Adjusting biaxial strain in the (100) plane to reach a target minimum direct gap in SnO2 (rutile)

The question is at which biaxial strain in the (100) plane the minimum direct gap of SnO2 (rutile) reaches 0.96 eV, within 0.02 eV. We answer it with TM calculations in VASP. Only the settings -1, 0, +1 and +2 % can be used here, so any value in between has to be judged from these runs.

A first calculation at 0 % returns 1.11 eV. That is too high, and a single run does not tell us which way to move. A second run at +1 % gives 1.01 eV. The last step went the right way but not far enough. Going further, to +2 %, gives 0.92 eV. Between the neighbouring settings +1 % and +2 % the result passes through the target of 0.96 eV, but neither setting lands inside the tolerance. The best available is +2 %, giving 0.92 eV. A straight-line estimate places the crossing near +1.6 %.

All of the runs discussed so far are summarised below, in the order in which they were performed.

| strain (%) | minimum direct gap (eV) |
|---|---|
| 0 | 1.11 |
| 1 | 1.01 |
| 2 | 0.92 |